Our task is to find, among 17 crystals that contain nickel, a crystal whose maximum zone-centre phonon frequency without LO shift is 608.06 cm⁻¹, within 20.00 cm⁻¹. We use PBEsol in the unnamed code and calculate one candidate after another. The mean atomic mass is already known for every candidate. Here it is:

```json
[
  {"candidate": "HfTi2NiSi4", "structure": "Pm", "mean atomic mass (u)": 56},
  {"candidate": "InNi3", "structure": "I4/mmm", "mean atomic mass (u)": 73},
  {"candidate": "NiCu2Pt", "structure": "C2/m", "mean atomic mass (u)": 95},
  {"candidate": "AlGa8Ni6", "structure": "R-3", "mean atomic mass (u)": 62},
  {"candidate": "In4NiAg", "structure": "P4/mmm", "mean atomic mass (u)": 104},
  {"candidate": "NbNi4P2", "structure": "P4_2/mnm", "mean atomic mass (u)": 56},
  {"candidate": "Ni2O3", "structure": "R-3c", "mean atomic mass (u)": 33},
  {"candidate": "Al4CoNiPt2", "structure": "Amm2", "mean atomic mass (u)": 77},
  {"candidate": "CoNi4Si10", "structure": "Immm", "mean atomic mass (u)": 38},
  {"candidate": "Fe4Ni3", "structure": "C2/m", "mean atomic mass (u)": 57},
  {"candidate": "TiNi4GeO8", "structure": "F-43m", "mean atomic mass (u)": 35},
  {"candidate": "Al3NiCu", "structure": "P3m1", "mean atomic mass (u)": 41},
  {"candidate": "CeGaNi2As", "structure": "I4mm", "mean atomic mass (u)": 80},
  {"candidate": "Al2NiRh", "structure": "Heusler", "mean atomic mass (u)": 54},
  {"candidate": "NiAgIr2", "structure": "P4/mmm", "mean atomic mass (u)": 138},
  {"candidate": "NiAuSn", "structure": "I4/mmm", "mean atomic mass (u)": 125},
  {"candidate": "NiPdGe", "structure": "Pmn2_1", "mean atomic mass (u)": 79}
]
```

We can use a trend seen in earlier results for crystals that contain nickel. Those with a higher mean atomic mass mostly have a lower maximum zone-centre phonon frequency without LO shift, which tells us where to look.

First we calculate NiAuSn and get a maximum zone-centre phonon frequency without LO shift of 204.54 cm⁻¹.

Since the result is too low, the next candidate should have a lower mean atomic mass. We take CoNi4Si10 (38 u) and get 417.94 cm⁻¹.

That is too low, so next we try a crystal with a lower mean atomic mass: Ni2O3, whose mean atomic mass is 33 u. It gives 608.09 cm⁻¹.

This crystal meets the target of 608.06 cm⁻¹, so no more candidates need to be checked. In total the search took three runs.